Calculations (PBE, GPAW 26.7.0) are used to find at which biaxial strain in the (100) plane the strain normal to the plane of TaWN2 (Pmm2) equals 0.9 %, to within 0.2 %. Runs are possible only at the following settings: -3, -1.5, +1.5 and +3 %.

At −3 %, 1.6 % is obtained. The value so far is too high. Since a crystal that is stretched in a plane usually gets thinner across it, the next setting was taken on the side this indicates: +1.5 %, which gave −0.8 %. The last two runs, joined by a straight line, put the target near −1.7 %. At −1.5 %, the nearest available setting, 0.8 % is obtained. This meets the target of 0.9 % within the tolerance. No further runs were made.